The uniaxial stress of MgCd2Se3 (Cmc2_1) depends on the strain along [010] under uniaxial stress. We look for the strain along [010] under uniaxial stress at which it equals -0.227 GPa, within 0.040 GPa. All runs use r2SCAN in VASP. The calculations are limited to the settings -1, -0.5, +0.5 and +1 %.

The first run is at +1 %. It gives 0.441 GPa. We have a value that is too high. It is known that more stretching needs more tensile stress. That points the search toward -0.5 %. With -0.5 % we obtain -0.225 GPa. This lies within the tolerance, so we are done.